For GaTe (single layer), the biaxial strain in its plane is sought at which the mean nearest-neighbour distance comes to 2.573 Å (within 0.001 Å). Calculations with MACE-MPA-0+D3(BJ) in MACE were used for this. Runs can only be performed at the following settings: 0, +0.75, +1.5 and +3 %.

The first run, at 0 %, gives 2.565 Å. The value so far is too low. Since stretching a crystal usually moves its atoms apart, the next run uses +1.5 %, which gives 2.576 Å. A linear estimate from the last two runs puts the target at about +1.09 %. The closest setting available, +0.75 %, was used and gives 2.571 Å. No setting was found that meets the tolerance. The target of 2.573 Å lies between the results for the neighbouring settings +0.75 % and +1.5 %, but neither result falls within tolerance. The closest is +0.75 %, with 2.571 Å. A straight line between the two results reaches the target at about +1.05 %.